Volume per atom of MgZnSn2O6 (R3) as a function of biaxial strain in the (11-20) plane

The workflow varies the biaxial strain in the (11-20) plane for MgZnSn2O6 (R3). It stops when the calculated volume per atom is within 0.02 Å³ of 11.63 Å³. All runs use rigid-ion Morse in LAMMPS. Runs are possible only at the following settings: 0, +1, +2 and +3 %.

A first calculation is made at 0 %. It returns 11.34 Å³. The current value is too low. It is known that stretching a crystal usually gives it more volume. The search therefore moves to +1 %, which gives 11.48 Å³. A linear estimate from the last two runs puts the target near +2.1 %. The closest setting that can be used is +2 %. It gives 11.63 Å³. The result is close enough to the target. The search finishes after three runs.